## Finding a target minimum optical phonon frequency among crystals of the WC type

The task is to find, among 10 crystals of the WC type, one with a minimum optical phonon frequency of 80 cm⁻¹, to within 20 cm⁻¹. Each candidate is calculated separately with PBEsol in CP2K.

Previous calculations provide the mean nearest-neighbour distance of each candidate. They are listed in the table below.

| candidate | mean nearest-neighbour distance (Å) |
|---|---|
| NbAl | 2.8618 |
| VAl | 2.7010 |
| ZrHf | 3.1275 |
| HfAl | 2.9916 |
| MoSb | 2.7407 |
| VN | 2.0449 |
| NbN | 2.2193 |
| LuHf | 3.1827 |
| MoP | 2.4475 |
| TaAl | 2.8548 |

Within crystals of the WC type, the minimum optical phonon frequency has mostly been lower where the mean nearest-neighbour distance is larger, according to earlier results. This rule, limited to crystals of the WC type, steers the choice of candidates.

For VAl, the first candidate, the calculated minimum optical phonon frequency is 198 cm⁻¹.

Since the result lies above the target, we turn to a crystal with a larger mean nearest-neighbour distance. This is NbAl, at 2.8618 Å, and it gives 173 cm⁻¹.

Because this is too high, we try HfAl, which has a larger mean nearest-neighbour distance (2.9916 Å), and obtain 146 cm⁻¹.

That is too high, so the next candidate has a larger mean nearest-neighbour distance: ZrHf, with 3.1275 Å. It gives 78 cm⁻¹.

This crystal is the one that was looked for, so the search ends here.